Which strain along [11-20] under uniaxial stress gives TiN (P6_3/mmc) the uniaxial stress we want?

I want the uniaxial stress of TiN (P6_3/mmc) to come to 6.0 GPa, within 1.0 GPa, and I search for the strain along [11-20] under uniaxial stress that achieves this with MEAM calculations in LAMMPS 22 Jul 2025. For this exercise, runs are possible at -2, -1, +1 and +2 % only.

I begin with -2 %, which yields -14.7 GPa. With the value too low, I look at what we know: more stretching needs more tensile stress. This points me to -1 %, and that run gives -7.0 GPa.

A straight line through the last two runs reaches the target at about +0.7 %. The nearest setting available is +1 %, and it gives 6.4 GPa. This meets the target of 6.0 GPa within the tolerance, and the search stops.

Here are all of these runs in one table, in the order I carried them out.

| strain (%) | uniaxial stress (GPa) |
|---|---|
| -2 | -14.7 |
| -1 | -7.0 |
| 1 | 6.4 |